Target: a minimum direct gap of 5.1 eV, within 0.2 eV, among 15 crystals that contain carbon. Each candidate is calculated in turn with rVV10 in VASP.

Values of mean nearest-neighbour distance from earlier calculations are given for each candidate in the table below.

```
candidate     structure  mean nearest-neighbour distance (Å)
H13C14S2N2          P-1                                1.208
TeH4CN2          P2_1/c                                1.201
As2H2C9S2Cl2        P-1                                1.468
GeSnC2            P-6m2                                2.001
H4CN2O           P2_1/c                                1.103
Te2C               Pa-3                                1.933
H11C19           P2_1/c                                1.164
H4SeCN2        P2_12_12                                1.172
CO2              rutile                                1.177
Sc2CCl2           P-3m1                                2.450
B4C                R-3m                                1.621
H4CN2O             Pnma                                1.086
H4C5             P2_1/c                                1.127
H4SeCN2          P2_1/c                                1.173
H6C14SN2OF2         P-1                                1.251
```

Among crystals that contain carbon, a larger mean nearest-neighbour distance has mostly gone with a smaller minimum direct gap in earlier results. The choice is guided by this.

1. The first candidate is H13C14S2N2, with a minimum direct gap of 0.8 eV.
2. Too low. Next comes H4CN2O (Pnma), whose mean nearest-neighbour distance is smaller (1.086 Å). Result: 5.0 eV.

This crystal is the one sought, and the search ends.